We search 9 crystals of space group Pmm2 for one with a band gap of 1.13 eV, within 0.06 eV. Each candidate is calculated in turn with GLLB-SC in GPAW. Before these calculations, all structures had been relaxed with r2SCAN. For guidance, the table below gives the known mean atomic mass of each candidate.

\begin{tabular}{lr}
\hline
candidate & mean atomic mass (u) \\
\hline
Zn4TeSe2S & 72.39 \\
TaNbO5 & 50.55 \\
Mg2ZnHgTe3S & 91.18 \\
Al3InAs4 & 61.93 \\
MgZn5Te6 & 93.07 \\
Pb8Se5S3 & 134.29 \\
Al2InP3 & 43.62 \\
ZnCdTeSe & 96.09 \\
ZrTiSn2O6 & 47.25 \\
\hline
\end{tabular}

Earlier work on crystals of space group Pmm2 shows that their band gaps mostly fall as their mean atomic masses grow, so the mean atomic mass of a candidate is a fair guide to its band gap. Our first choice is Zn4TeSe2S, with a result of 1.74 eV. Since the value is too high, we move to Mg2ZnHgTe3S, which has a higher mean atomic mass (91.18 u). The result is 1.38 eV. A straight line through the last two results puts the target at a mean atomic mass of about 104.23 u. Of the crystals left, ZnCdTeSe comes nearest, at 96.09 u, and gives 1.17 eV. This is the crystal we were after, which ends the search after three runs.